## Matching a target minimum direct gap within a set of crystals that contain aluminium

We want to find, among 12 crystals that contain aluminium, one whose minimum direct gap is 4.936 eV to within 0.200 eV. Each candidate is calculated in turn with HSE06 in the unnamed plane-wave code. Before these calculations, all structures were relaxed with LDA.

The mean atomic mass is already known for every candidate and is listed below.

| candidate | structure | mean atomic mass (u) |
|---|---|---|
| ScAlGaInO6 | R3 | 35 |
| GaAlN2 | Cm | 31 |
| LaAlO3 | cubic perovskite | 43 |
| AlGa3SbP3 | Pmm2 | 56 |
| AlGa4In3Sb8 | R3m | 102 |
| Sc3AlN4 | Cmmm | 27 |
| AlGa4In3P8 | R3m | 56 |
| Al2InBAs4 | R3m | 60 |
| AlGa4In3As8 | R3m | 78 |
| LaAl2BiO6 | P4/mmm | 50 |
| ScAl2BiO6 | P4/mmm | 40 |
| Al4C3 | R-3m | 21 |

Among crystals that contain aluminium, a higher mean atomic mass has mostly gone together with a smaller minimum direct gap in earlier results. We use this to choose the next candidate. Starting with LaAl2BiO6, the minimum direct gap is 4.632 eV. Below target. The next choice is LaAlO3, with a lower mean atomic mass of 43 u. Its result is 5.051 eV. With 5.051 eV, LaAlO3 meets the target of 4.936 eV, and the search ends after two runs.